### Searching among crystals of three elements for a chosen elastic constant C13

Here the search runs over 11 crystals of three elements: the aim is an elastic constant C13 of 52.28 GPa, within 5.00 GPa, and each candidate is calculated on its own with PET-MAD-S 1.6 in UPET. For each candidate, the mean nearest-neighbour distance has already been calculated. Those values are as follows.

| candidate | structure | mean nearest-neighbour distance (Å) |
|---|---|---|
| NaAlAg3 | P6/mmm | 2.78 |
| TiNbN2 | P4/nmm | 2.12 |
| Sn2SN | P4/mmm | 2.67 |
| ScAgS2 | P-42_1m | 2.55 |
| ZrTa4C5 | R-3m | 2.24 |
| Al4P2S3 | P-6m2 | 2.40 |
| CuAgCl2 | R-3m | 2.60 |
| Si2GeSn | P31m | 2.43 |
| InBiN2 | P4/mmm | 2.45 |
| Si7Ge3C4 | R3m | 2.00 |
| SrHgBr3 | R3c | 3.03 |

Looking at earlier results for crystals of three elements, a larger mean nearest-neighbour distance generally comes with a lower elastic constant C13. This trend, limited to crystals of three elements, shapes the search. First up is Sn2SN: its elastic constant C13 comes out at 30.98 GPa. Too low, so we turn to a smaller mean nearest-neighbour distance, choosing ScAgS2 (2.55 Å), which gives 50.01 GPa. This is the crystal being sought, so the search ends here.